## Setting the mean nearest-neighbour distance of AlCoAg2 (P4/mmm) through the choice of pressure

For AlCoAg2 (P4/mmm), the pressure giving a mean nearest-neighbour distance of 2.663 Å within 0.001 Å is located with PBEsol calculations in VASP. Calculations are available only at 0, 2, 4 and 6 GPa.

We start at 6 GPa, which gives 2.635 Å.

As pressure usually brings the atoms closer together and the result so far is too low, the search moves to 2 GPa, giving 2.653 Å.

A linear estimate from the last two runs puts the target at about -0.2 GPa. The nearest setting available is 0 GPa, which gives 2.663 Å.

This meets the target within tolerance, which ends the search.